You want to know which of 11 crystals of space group Fm-3m comes to a density of 3.64 g/cm³, give or take 0.20 g/cm³. I work through them one at a time with r2SCAN in GPAW 26.7.0. Here is the known mean atomic mass of every candidate.

<table>
<tr><th>candidate</th><th>mean atomic mass (u)</th></tr>
<tr><td>K2SnF6</td><td>35</td></tr>
<tr><td>Ba2FeMoO6</td><td>52</td></tr>
<tr><td>In2Co6CN</td><td>61</td></tr>
<tr><td>ScZrAl6</td><td>37</td></tr>
<tr><td>Cs2AgSbBr6</td><td>97</td></tr>
<tr><td>Cs2PdI6</td><td>126</td></tr>
<tr><td>K2GeF6</td><td>29</td></tr>
<tr><td>Sr2MgTeO6</td><td>42</td></tr>
<tr><td>K2SiF6</td><td>24</td></tr>
<tr><td>Ba2HfNbO6</td><td>64</td></tr>
<tr><td>Cs2NaYF6</td><td>49</td></tr>
</table>

Among crystals of space group Fm-3m, a higher mean atomic mass mostly goes with a higher density, according to earlier results. That guides which candidate I try.

For Ba2HfNbO6, the first candidate, the density comes out at 7.51 g/cm³. The value is too high. Next is K2GeF6, with a lower mean atomic mass of 29 u, and it gives 3.26 g/cm³. A straight line through the last two results puts the target at a mean atomic mass of about 32 u. Of the crystals left, K2SnF6 comes nearest (35 u), and it gives 3.45 g/cm³. It falls within the tolerance, so this crystal is the one, found after three runs.